We want the volume per atom of GaSe (P-6m2) at 24.675 Å³, within 0.080 Å³. Calculations with rev-vdW-DF2 in VASP tell us which biaxial strain in the (11-20) plane achieves this. Runs are available at -2, -1, 0, +1 and +2 % and at no other setting, so the answer must be one of these.

At 0 %, our first run yields 24.916 Å³. The value so far is too high. Since stretching a crystal usually gives it more volume, we move to -1 %, which gives 24.519 Å³. The target, 24.675 Å³, lies between the results for -1 % and 0 %, but neither is within the tolerance. The closest is -1 %, with 24.519 Å³. A straight line between the two results reaches the target at about -0.6 %.